Among 13 crystals that contain phosphorus, one is sought whose Debye temperature lies within 20 K of 396 K. Each candidate is calculated in turn with PET-MAD-S 1.6 in UPET 0.3.1. The candidates with their known mean atomic mass are as follows.

```
candidate	structure	mean atomic mass (u)
Al3InSbP3	Pmm2	51.31
In4SbAsP2	Pmm2	89.74
Al5InAs3P3	Cm	47.28
BP	wurtzite	20.89
Mo2P3F3	Cmmm	42.73
K2ZnCdP2	P-6m2	52.99
Mg2GeSnAs2P2	C2	56.47
OsSbP	Pmn2_1	114.32
Al5Sb3P2	R3m	56.21
GaB2P3	Imm2	30.71
LiNbP2	R-3m	40.45
In2AsP	R3m	83.88
AlInP2	P3m1	50.94
```

Among crystals that contain phosphorus, earlier calculations indicate that a higher mean atomic mass usually goes with a lower Debye temperature, and the search is guided accordingly. Mo2P3F3 is calculated first, giving a Debye temperature of 430 K. This is too high, so a crystal with a higher mean atomic mass is taken next: Al5InAs3P3, with 47.28 u. It gives 397 K. This crystal is therefore the one sought, and no further candidates are examined.